## Which of the crystals that contain lanthanum has the wanted transverse speed of sound

This entry searches 13 crystals that contain lanthanum for a transverse speed of sound of 1.903 km/s, within 0.070 km/s. Each candidate is calculated in turn with MACE-MPA-0 in MACE 0.3.16.

The table lists the volume per atom of each candidate, taken from earlier calculations.

| candidate | structure | volume per atom (Å³) |
|---|---|---|
| La8Sn5Pb | I-4 | 33.710 |
| LaB6 | Pm-3m | 10.402 |
| Sr2LaTaP4 | C2/m | 24.659 |
| La3BiCl4O4 | I4mm | 19.769 |
| LaYCr2O6 | R3 | 11.969 |
| LaScAlBiO6 | R3 | 13.310 |
| NaLaSn2O6 | Pmm2 | 13.620 |
| LaTi2AgO6 | P4/mmm | 12.064 |
| La2LuInO6 | R3 | 15.542 |
| LaMg2NbO6 | C2/m | 13.897 |
| LaV2AgO6 | P4/mmm | 11.897 |
| LaAl3Ag2 | P6/mmm | 20.049 |
| LaTa2AlO8 | Cm | 14.816 |

The choice is guided by earlier results for crystals that contain lanthanum. In these, a larger volume per atom mostly comes with a lower transverse speed of sound. The first run is for LaMg2NbO6. Its transverse speed of sound is 3.032 km/s. Too high. Sr2LaTaP4 is chosen next for its larger volume per atom of 24.659 Å³. The result is 2.676 km/s. The result is above the target. The next candidate should have a larger volume per atom. La8Sn5Pb, at 33.710 Å³, gives 1.863 km/s. This crystal is the match. The search took three runs.